At which biaxial strain in the (111) plane does the minimum optical phonon frequency of Ni3Ge (Cu3Au type) reach 165.3 cm⁻¹, within 1.0 cm⁻¹? We answer this with calculations using r2SCAN in the unnamed code. The runs are limited to -4.5, -3, -1.5 and 0 %.

A first run at -4.5 % gives 154.9 cm⁻¹. The first run sits at one end of the available settings. Its value is too low. Settings on one side remain to be tried. Next comes -3 %, with a result of 162.9 cm⁻¹. The step went in the right direction. It was not large enough. At 0 % we get 170.2 cm⁻¹. A linear estimate from the last two runs points to about -2.0 %. We take the nearest setting, -1.5 %. The result is 168.0 cm⁻¹. The settings -3 % and -1.5 % sit next to each other, and 165.3 cm⁻¹ lies between their results. The tolerance is not met by either. The nearest result is 162.9 cm⁻¹, from -3 %. A straight line through both results crosses 165.3 cm⁻¹ at about -2.3 %.